Search over pressure for PbSb2O6 (P-31m): the lattice parameter c should come to 5.29 Å within 0.02 Å. Calculations: WC, SIESTA. The available settings are 0, 2.5, 5 and 7.5 GPa, and no runs can be made at other values.

First run at 7.5 GPa: 5.04 Å. So far the result is too low. Because pressure usually shortens the lattice parameters, the search moves to 2.5 GPa. The result there is 5.25 Å. The last step moved toward the target but fell short, so 0 GPa is next. It gives 5.36 Å. No setting meets the tolerance. The target of 5.29 Å lies between the results for 0 GPa and 2.5 GPa, two neighbouring settings, but neither is close enough. The closer one is 2.5 GPa, at 5.25 Å. A straight line between the two results reaches 5.29 Å at about 1.6 GPa.